Using PBEsol in the unnamed plane-wave code, runs at several settings of uniaxial strain along x are made until the minimum direct gap of BN (wurtzite) lies within 0.02 eV of 8.00 eV. At settings other than 0, +0.6, +1.2, +1.8 and +2.4 %, no runs are possible.

To begin, 0 % is tried, giving 8.21 eV. At the outermost setting the value was already too high. The remaining settings therefore all lie on one side, and +1.2 % comes next, giving 8.10 eV.

By a linear estimate from the last two runs, the target lies near +2.29 %. The closest setting available, +2.4 %, gives 7.89 eV. Next comes +1.8 %, the available setting nearest to +1.77 %, where a straight line through the last two runs reaches the target. It gives 8.00 eV. Here the result meets the target of 8.00 eV within the tolerance, and the search is finished.